# Finding the thickness of a film with (001) faces that gives ScN (rock salt) the wanted band gap

This section looks for the thickness of a film with (001) faces that brings the band gap of ScN (rock salt) to 0.364 eV within 0.030 eV. Each run is an r2SCAN calculation in VASP. Structure relaxation was done beforehand, using PBEsol. The settings we are able to run are 4.5, 9, 13.5 and 18 Å, and no others.

At 18 Å, our first calculation gives 0.219 eV. The first run used the setting at one end of the range, and its result was too low. That leaves only the settings on one side, so the next run uses 9 Å, which gives 0.379 eV. That falls within the tolerance, so the search is finished.